Using MACE-MPA-0 in MACE, the biaxial strain in the (100) plane was adjusted from run to run to bring the strain normal to the plane of ScCrMo2 (P2/m) to −1.605 %, within 0.200 %. The available settings are limited to -2, -1, +1 and +2 %.

The search begins at +2 %, which yields −2.063 %. It is known that a crystal that is stretched in a plane usually gets thinner across it. As the value at this point was too low, −1 % was chosen next and returned 1.143 %. With −1 % and +2 % on either side of the target, +1 % is chosen in between, yielding −1.046 %. The settings +1 % and +2 % are adjacent, and their results bracket −1.605 %. Neither is close enough, so no setting is accepted. The nearest result is −2.063 %, from +2 %, and a straight line between the two points crosses the target at about +1.5 %.